**Searching among crystals of space group R3m that contain nitrogen for a crystal with a chosen formation energy**

Among 12 crystals of space group R3m that contain nitrogen, one with a formation energy of -1.888 eV/atom within 0.060 eV/atom is sought. The calculations use LDA in the unnamed code, one candidate at a time.

From earlier calculations, volume per atom is already known for each candidate:

```
candidate   volume per atom (Å³)
ZrTi4Nb3N8                  9.86
ZrTaSiN                    14.11
MgSiN2                     10.55
MgSnN2                     13.67
ZrTiSiN                    13.49
AlIn3P2N2                  18.18
Al3InP2N2                  15.69
ZrVSiN                     12.90
ZrRuSiN                    13.67
Ga5AsP2N2                  16.44
ZrMoSiN                    13.71
ZrHf2Ti2N5                 10.43
```

For crystals of space group R3m that contain nitrogen, earlier results indicate that formation energy is mostly higher where volume per atom is larger. The search uses this to pick candidates.

Starting with MgSiN2, the calculation gives -1.132 eV/atom. Too high. Next is ZrTi4Nb3N8, whose volume per atom of 9.86 Å³ is smaller, with a result of -1.856 eV/atom. Being within the tolerance, this crystal concludes the search.